**Finding the biaxial strain in the (0001) plane that gives CoCuSi4 (R-3m) a chosen density**

The target is a density of 4.67 g/cm³ for CoCuSi4 (R-3m), within 0.01 g/cm³, and the variable to adjust is the biaxial strain in the (0001) plane. Each run was a calculation with PET-MAD-S 1.6 in UPET. Only a fixed set of settings was available for the calculations, namely 0, +1.5, +3 and +4.5 %, so the answer has to be one of these.

At 0 %, the first calculation gives 4.82 g/cm³. It is known that stretching a crystal usually lowers its density. As the result up to this point was too high, this pointed towards +1.5 %, which gave 4.76 g/cm³. Since the last step did not go far enough, the next run was at +3 %, further on. The result is 4.67 g/cm³. This is within the tolerance: +3 % gives 4.67 g/cm³, so three runs were enough to reach 4.67 g/cm³.